**Strain along [001] under uniaxial stress needed for a given transverse strain in TiN (rock salt)**

TiN (rock salt): the strain along [001] under uniaxial stress that gives a transverse strain of -0.9 % within 0.1 % is sought. Each run uses GFN1-xTB in tblite 0.8.0. The grid of settings is fixed at -3, -1.5, +1.5 and +3 %, so every run has to use one of these.

Run 1: +1.5 %, result -0.5 %.

As a crystal that is stretched in one direction usually shrinks across it, a value that is too high calls for a step toward +3 %. That run gives -0.9 %. That meets the target of -0.9 % within tolerance. Search closed after two runs.